### Matching a required substitution energy across strontium-doped crystals

We sought to identify which of 11 strontium-doped crystals has a substitution energy of 0.52 eV, to within 0.05 eV, by calculating the substitution energy of one candidate at a time with PBEsol in GPAW.

For reference, the previously calculated change in volume per atom of each candidate is given in the table.

| candidate | crystal structure | defect | change in volume (%) |
|---|---|---|---|
| BaMn2As2 | I4/mmm | Sr-doped, cell of 25 atoms | -1.22 |
| KMgP | P4/nmm | Sr-doped, cell of 24 atoms | -0.28 |
| BaTiO3 | Amm2 | Sr-doped, cell of 30 atoms | -1.30 |
| LaCeFe2Si2 | P4mm | Sr-doped, cell of 24 atoms | 0.80 |
| Ba3Sc2S6 | I4/mmm | Sr-doped, cell of 33 atoms | -0.66 |
| La2CuSi3 | P-6m2 | Sr-doped, cell of 24 atoms | 0.70 |
| K3LiGe4 | Pnma | Sr-doped, cell of 32 atoms | -1.12 |
| CsRb3 | Fm-3m | Sr-doped, cell of 32 atoms | -2.25 |
| BaB6 | Pm-3m | Sr-doped, cell of 28 atoms | -1.22 |
| InAs | zinc blende | Sr-doped, cell of 32 atoms | 2.46 |
| NaI | I4/mmm | Sr-doped, −1.2% biaxial strain in the (001) plane, cell of 32 atoms | 2.48 |

In previous work on strontium-doped crystals, crystals with a larger change in volume per atom were found for the most part to have a higher substitution energy. This observation informed the order in which candidates were examined.

Sr-doped K3LiGe4 was calculated first, with a substitution energy of 0.12 eV. With the result below the target, the search moved to Sr-doped La2CuSi3, whose change in volume per atom is larger at 0.70 %, and obtained 1.12 eV. A linear estimate based on the two latest results puts the target near a change in volume per atom of -0.39 %. The nearest remaining candidate is Sr-doped KMgP, with -0.28 %, which yielded 0.50 eV. This crystal thus satisfies the target of 0.52 eV and concludes the search.